The task was to set the biaxial strain in the (110) plane so that GeO2 (rutile) had a volume per atom of 9.07 Å³, within 0.02 Å³. Calculations with r2SCAN in the unnamed plane-wave code answered it. Runs were possible only at -2.25, -1.5, -0.75 and 0 %.

The first run was at 0 %. It gave 9.31 Å³. Stretching a crystal usually gives it more volume. The value so far was too high, so this fixed the side to search. We ran −1.5 % and obtained 9.08 Å³. That met the tolerance. The search was over after two runs.